Here we have 14 crystals of four elements, and we look for one with a volume per atom of 24.2 Å³, within 0.7 Å³. The volume per atom is calculated for one candidate at a time with LDA in CP2K 2026.2.

Here is the mean atomic mass of each candidate, which is already known:

```
candidate	mean atomic mass (u)
AlBiSb2Te5 (P3m1)	124.16
ScAl2InN4 (P2/m)	33.72
AlInSbN (Cm)	69.39
GaGe2SbTe5 (P3m1)	108.30
SnPb4Te4Se (R3m)	153.69
AlIn4AsP4 (Imm2)	68.51
GaBSbN (P3m1)	54.08
AlGaSbAs (Pm)	73.35
B3SbAs2N2 (P3m1)	41.51
ScBiTeSe2 (R3m)	107.90
Mg4Pb4SeS7 (Cm)	76.84
Y2GeSb2Te7 (P3m1)	115.60
Mg2Ge2Te3Se (P4/mmm)	81.96
GaBi2SbTe6 (Cm)	137.50
```

Earlier results for crystals of four elements show that those with a higher mean atomic mass mostly have a larger volume per atom. We use this to guide our choice.

For SnPb4Te4Se, the first one we try, the volume per atom is 30.7 Å³. To bring the value down, we go to a crystal with a lower mean atomic mass: AlBiSb2Te5, at 124.16 u. This gives 29.9 Å³. The value is above the target. We move to a lower mean atomic mass and pick Mg2Ge2Te3Se, with 81.96 u, which gives 24.4 Å³. Mg2Ge2Te3Se meets the target with 24.4 Å³, after three runs.